The question is at which share of S replaced by Se the electron affinity of HfS2 (single layer) equals 5.047 eV, to within 0.008 eV. It is answered by PBE calculations carried out in VASP 6.6.1. Runs are available only at the following settings: 0, 16.7, 83.3 and 100 %.

First run: setting 100 %, result 4.936 eV. First run: boundary setting, value too low. Consequently only one direction is open. The next run, with 16.7 %, returns 5.046 eV. This value lies within the tolerance around the target of 5.047 eV, so the search stops here.